### Matching a chosen minimum direct gap among crystals of space group P-3m1: a worked exercise

Our target is a minimum direct gap of 0.6 eV, with a tolerance of 0.1 eV. The candidates are 12 crystals of space group P-3m1. We compute their minimum direct gaps one by one with WC in Quantum ESPRESSO. All crystal structures had been optimized with r2SCAN before the calculations.

The mean atomic mass of each candidate is already known. It is listed below.

<table>
<tr><th>candidate</th><th>mean atomic mass (u)</th></tr>
<tr><td>LaBiO3</td><td>79.2</td></tr>
<tr><td>HfTi2Pb3O9</td><td>69.3</td></tr>
<tr><td>La2Al3BiO9</td><td>47.4</td></tr>
<tr><td>KAlMo2O8</td><td>32.2</td></tr>
<tr><td>SrCd2P2</td><td>74.9</td></tr>
<tr><td>YBiO3</td><td>69.2</td></tr>
<tr><td>LaScAl2O6</td><td>33.4</td></tr>
<tr><td>Sr3HfTi2O9</td><td>45.4</td></tr>
<tr><td>AlGaAg2O4</td><td>47.1</td></tr>
<tr><td>BaCd2P2</td><td>84.8</td></tr>
<tr><td>La2YAl3O9</td><td>39.4</td></tr>
<tr><td>Ca3HfTi2O9</td><td>35.9</td></tr>
</table>

Earlier results give us a guide for crystals of space group P-3m1. In them, the mean atomic mass and the minimum direct gap mostly move in opposite directions. So a higher mean atomic mass points to a smaller minimum direct gap. We start with HfTi2Pb3O9. The calculation gives 2.2 eV. We are above the target. We therefore move to a higher mean atomic mass. The candidate BaCd2P2 has 84.8 u and gives 0.6 eV. This lies within the tolerance. The search therefore stops at this crystal.